### Search over biaxial strain in the (0001) plane for a chosen strain normal to the plane of MnCoGe (P6_3/mmc)

For MnCoGe (P6_3/mmc), the biaxial strain in the (0001) plane is varied until the strain normal to the plane reaches -0.9 % within 0.1 %. Each run is a PBEsol calculation in VASP. Results are available for -2, -1, +1 and +2 %, and nowhere in between.

At -1 %, the starting run gives 0.5 %. It is known that a crystal that is stretched in a plane usually gets thinner across it. With the current value too high, the next setting is +2 %, and it gives -0.9 %. That result is close enough to -0.9 %, and the search stops after two runs.